## Solution: tuning the volume per atom of Ca3SbP (Pmm2) through the biaxial strain in the (010) plane

Problem: at which biaxial strain in the (010) plane does the volume per atom of Ca3SbP (Pmm2) reach 33.0 Å³, within 0.1 Å³? I answer this with r2SCAN+D3(BJ) calculations in GPAW. For the calculations, I am limited to -2.25, -1.5, -0.75 and 0 %.

Starting at −0.75 %, I get 33.8 Å³. So far the value is too high. From physics, stretching a crystal usually gives it more volume. I therefore continue with −1.5 %, and the result is 33.4 Å³. The straight line through the last two runs crosses the target at about −2.25 %. I therefore calculate at −2.25 %, the nearest setting, which yields 33.0 Å³. I am now within the tolerance of the target and stop after three runs.

Here is the full list of runs, kept in the order I ran them.

| strain (%) | volume per atom (Å³) |
|---|---|
| −0.75 | 33.8 |
| −1.5 | 33.4 |
| −2.25 | 33.0 |